# Finding a crystal with a set ionisation energy among films with (100) faces

The task is to find, among 9 films with (100) faces, one whose ionisation energy is 5.9 eV, within 0.1 eV. Candidates are calculated one after another with HSE06@PBE in GPAW 26.7.0. The geometries were taken from an earlier relaxation with LDA. Earlier calculations give the following values of band gap for the candidates:

```
candidate        crystal structure                     film  band gap (eV)
Al2InSb2As(100)              I-4m2                    8.6 Å            1.2
In3AsP2(100)                  Imm2                    6.3 Å            1.1
Li2HfO3(100)                  C2/m                   14.0 Å            6.0
PbClF(100)                  P4/nmm                    6.0 Å            4.2
Li2LuCl5(100)                 I4/m                   12.1 Å            5.0
RbGaF4(100)                  I-4m2                    7.4 Å            7.4
Ga3InO6(100)                     –  12 Å, In at the surface            3.9
Cd2SeS(100)                 Pmn2_1                    6.3 Å            2.8
SnSiO4(100)                P-42_1m                    8.9 Å            3.8
```

Among films with (100) faces, a larger band gap has mostly gone with a higher ionisation energy in earlier results, and this guides which candidate we try.

We start with PbClF(100). Its ionisation energy comes out as 6.8 eV.

The value is above the target. A smaller band gap is therefore sought, and Cd2SeS(100) (2.8 eV) is calculated next, giving 6.5 eV.

The last value is too high. A smaller band gap points to Al2InSb2As(100), at 1.2 eV, which gives 5.0 eV.

The search comes up empty this time. Every result so far, together with the rule we followed, points to a band gap between 1.2 eV and 2.8 eV for the wanted crystal. Yet no untried candidate has a value in that window. Cd2SeS(100) came closest, with 6.5 eV.